We sought the pressure at which the band gap of ZnCd3S4 (P-43m) reaches 1.38 eV, within 0.01 eV, using LDA calculations in GPAW. Runs are available at 0, 1.5, 3, 4.5 and 6 GPa and at no other settings.

At 0 GPa, the calculated value is 1.18 eV.

An undershoot at the very first run, which used the outermost setting, leaves a single direction open. Moving one step in that direction, to 3 GPa, gives 1.29 eV.

The last two values, joined by a straight line, point to about 5.5 GPa. Since 6 GPa is the closest available setting, it was used next and gives 1.37 eV.

As this falls within the tolerance, the search stops, having taken three runs in total.